Here, 8 crystals with the half-Heusler structure are candidates for a linear thermal expansion coefficient at 300 K of 15.30 ×10⁻⁶/K, with a tolerance of 0.30 ×10⁻⁶/K. Their linear thermal expansion coefficients at 300 K are calculated singly with PET-OMAD-S, run in UPET, until one fits.

The table below lists the candidates together with their shear modulus, as obtained in earlier calculations.

```
candidate,shear modulus (GPa)
HfNiGe,73
InNiSb,29
LiMgAs,34
LiZnN,92
TiRhSb,52
NbCoSb,47
MgPdBi,25
NbRuSi,37
```

Previous results for crystals with the half-Heusler structure reveal that the shear modulus and the linear thermal expansion coefficient at 300 K tend to move in opposite directions, those with a higher shear modulus mostly having a smaller linear thermal expansion coefficient at 300 K. This helps to narrow the search.

For LiZnN, the first crystal examined, the result is 13.89 ×10⁻⁶/K. The last result lies below the target, which points to a crystal with a lower shear modulus. HfNiGe, at 73 GPa, produces 7.78 ×10⁻⁶/K. With HfNiGe, the value moved in the wrong direction, a reminder that the shear modulus is only a rough guide. The search proceeds. Since the value is too low, the next candidate should have a lower shear modulus. InNiSb, with 29 GPa, gives 15.10 ×10⁻⁶/K. The result identifies this crystal as the one sought, which concludes the search.